For TiSi (Pnma), the aim is a density of states near the Fermi level of 0.590 states/eV per atom, within 0.010 states/eV per atom, and the thickness of a film with (110) faces needed for it is sought through calculations with r2SCAN in the unnamed code. Runs could be performed at 4.7, 6.3, 7.9 and 9.5 Å and at no other settings.

At 6.3 Å, the first run yields 0.704 states/eV per atom. This is too high, and one run does not show which way to go, so a second run is made at 9.5 Å. It gives 0.496 states/eV per atom. The runs at 6.3 Å and 9.5 Å lie on either side of the target. At 7.9 Å, between them, the value is 0.592 states/eV per atom. Since this is within the tolerance of the target value, the search was complete after three runs.